Calculations with PBE in VASP 6.6.1 are used to find the strain along [001] under uniaxial stress at which the transverse strain of BaAg2SnSe4 (I222) comes to 0.4 %, within 0.1 %. The choice is limited to -3, -1.5, +1.5 and +3 %, since these are the only settings at which runs can be made.

The search starts at +3 %, with a result of -0.9 %. It is known that a crystal that is stretched in one direction usually shrinks across it. As the value obtained so far is too low, the search moves to -1.5 %, and the result there is 0.5 %. This is within the tolerance of the target, so the search ends after two runs. Interpolated between the runs, the setting that gives exactly 0.4 % is close to -1.18 %.